## Searching crystals of space group P3m1 for a wanted longitudinal speed of sound

Which of 12 crystals of space group P3m1 has a longitudinal speed of sound of 6.23 km/s, within 0.20 km/s? We calculate the longitudinal speed of sound for one candidate at a time. Each run uses LDA in VASP 6.6.1.

We start from known values. The table shows the volume per atom of each candidate, taken from earlier calculations.

| candidate | volume per atom (Å³) |
|---|---|
| MgZn2CdO4 | 12.435 |
| ScAlGaN3 | 9.431 |
| HfSiC2 | 12.734 |
| TiSi3C4 | 10.802 |
| Al3Ga3As5P | 21.884 |
| Al3SbAsP | 23.637 |
| Al2PN | 14.684 |
| B6Sb5As | 16.933 |
| Y2Al3GaN6 | 10.252 |
| AlGaSbAs | 25.131 |
| LaLuO3 | 13.723 |
| Cd6TeSe3S2 | 27.107 |

Earlier data on crystals of space group P3m1 help here. In these, the longitudinal speed of sound is mostly lower where the volume per atom is larger. This tells us which candidate to try.

First comes Al3SbAsP. The calculated longitudinal speed of sound is 5.77 km/s. Too low. We move to a smaller volume per atom and choose Al3Ga3As5P (21.884 Å³). The result is 5.57 km/s. The value for Al3Ga3As5P is further from the target than before. The volume per atom alone does not decide the outcome. We keep searching. We are below the target. Next is B6Sb5As, with a smaller volume per atom of 16.933 Å³. Its result is 6.24 km/s. The value agrees with 6.23 km/s within the tolerance. So this crystal is the one we wanted.